Search over pressure for the target density of MoS2 (3R-MoS2 type)

The question is which pressure gives MoS2 (3R-MoS2 type) a density of 5.49 g/cm³, within 0.05 g/cm³. It was answered by calculations with r2SCAN+rVV10 in the unnamed code. Calculations are available only at the following settings: -1, 0, 0.3, 0.7, 1.5, 5, 7.5, 10 and 15 GPa.

The first run, at 0 GPa, gives 4.91 g/cm³. The value so far is too low. Since pressure raises the density, the next setting to try is 0.7 GPa, which gives 4.99 g/cm³.

A straight-line estimate through the last two runs lands at about 5.07 GPa. Since 5 GPa is the nearest available setting, that was run next, giving 5.33 g/cm³. From the last two runs, a linear estimate places the target at about 7.02 GPa. At 7.5 GPa, the closest available setting, the result is 5.48 g/cm³. That meets the target within the tolerance, which ends the search after four runs.